For WMoTe4 (single layer), where does the mean nearest-neighbour distance hit 2.745 Å, to within 0.001 Å, as we vary the biaxial strain in its plane? We find out with PET-MAD-S 1.6 in UPET 0.3.1. Keep in mind, though, that runs are possible at -1.2, 0, +1.2 and +2.4 % and nowhere in between.

Beginning at 0 %, the result is 2.725 Å. The value so far is too low, and since stretching a crystal usually moves its atoms apart, the next setting to try is +1.2 %, which gives 2.734 Å.

From the last two runs, a straight line suggests about +2.7 %. So +2.4 % is next, being the nearest we have, and it comes out at 2.745 Å. So we have hit the target of 2.745 Å within the tolerance, and it took three runs in total.